Goal: find the strain along [001] under uniaxial stress that brings the band gap of SiGe5N8 (Pm) to 3.876 eV, give or take 0.007 eV. Method: mBJ, code: VASP 6.6.1. Keep in mind that the geometries were taken from an r2SCAN relaxation done beforehand. Only -0.75, 0, +0.75 and +1.5 % are available as settings for a run.

A first calculation at -0.75 % yields 4.017 eV. With the first run at an end of the range and its value too high, there is just one side left to search. Next in line is +0.75 %, giving 3.928 eV. A straight line through the last two runs reaches the target at about +1.63 %. The nearest setting we can use is +1.5 %, and it gives 3.874 eV. This is within the tolerance, and the search is complete after three runs.

For reference, here are all the runs from this entry, in the order they were done.

| strain (%) | band gap (eV) |
|---|---|
| -0.75 | 4.017 |
| 0.75 | 3.928 |
| 1.5 | 3.874 |